**Selecting one of the point defects in crystals that contain sulfur by its change in volume per atom**

The question here is which of 14 point defects in crystals that contain sulfur has a change in volume per atom of -0.94 %, to within 0.20 %. I calculated the change in volume per atom of the candidates one after another with PBE+D3(BJ), using GPAW. Earlier calculations provide the distance to the site's neighbours for each of the candidates. These values are collected in the table below.

| candidate | crystal structure | defect | mean distance to neighbours (Å) |
|---|---|---|---|
| W3MoSe4S4 | P-6m2 | P-doped, cell of 36 atoms | 2.406 |
| TaWS4 | P-6m2 | Sb-doped, cell of 24 atoms | 2.569 |
| W3MoSeS7 | P3m1 | Br-doped, cell of 48 atoms | 2.636 |
| WMoSe2S2 | P-3m1 | Ta-doped, cell of 36 atoms | 2.499 |
| TiMoSeS3 | P3m1 | Sb-doped, cell of 24 atoms | 2.923 |
| VWTe2S2 | P3m1 | I-doped, cell of 24 atoms | 2.715 |
| WMoTe2S2 | P3m1 | P-doped, cell of 36 atoms | 2.447 |
| WMoTeS3 | P3m1 | Fe-doped, cell of 24 atoms | 2.490 |
| GaSBr | Pmmn | Te-doped, cell of 24 atoms | 2.672 |
| PtSn2S6 | P-3m1 | As-doped, cell of 36 atoms | 2.483 |
| Ga8Te2Se5S | P3m1 | 16.7% Br | 2.644 |
| TaS2 | CdI2 type | P-doped, cell of 27 atoms | 2.469 |
| Mo4Te3Se2S3 | P3m1 | Bi-doped, cell of 36 atoms | 2.874 |
| VSbS4 | P-6m2 | Ge-doped, cell of 24 atoms | 2.480 |

Within point defects in crystals that contain sulfur, earlier calculations show that the change in volume per atom mostly rises together with the distance to the site's neighbours, such that a larger distance to the site's neighbours means a larger change in volume per atom. The search followed this trend. I started the search with Br-doped W3MoSeS7, whose change in volume per atom came out as 0.08 %. The result lies above the target, which calls for a smaller distance to the site's neighbours. I took Sb-doped TaWS4, at 2.569 Å, and its calculation gave 4.05 %. With Sb-doped TaWS4, the value went the wrong way, despite the rule of thumb. I conclude that the distance to the site's neighbours is not all that counts, and I continued with the remaining candidates. Since the result is above the target, the next candidate was P-doped W3MoSe4S4, with a smaller distance to the site's neighbours of 2.406 Å. This gave -0.98 %. This matches the target of -0.94 % within the tolerance, so the search ended here after three runs.